# Tuning the density of ZrHfAl4C5 (R3m) by biaxial strain in the (0001) plane

For ZrHfAl4C5 (R3m), the biaxial strain in the (0001) plane giving a density of 5.746 g/cm³, within 0.010 g/cm³, is located through SevenNet-l3i5 calculations in SevenNet. Calculations can be set up at -3, -2, -1 and 0 % and at no other settings.

The first run, at 0 %, gives 5.476 g/cm³.

The value is too low. Since stretching a crystal usually lowers its density, the next run uses -2 %, which gives 5.654 g/cm³.

A straight-line estimate gives about -3.0 %. The nearest setting, -3 %, yields 5.747 g/cm³.

The result lies within the tolerance, and no further runs are needed.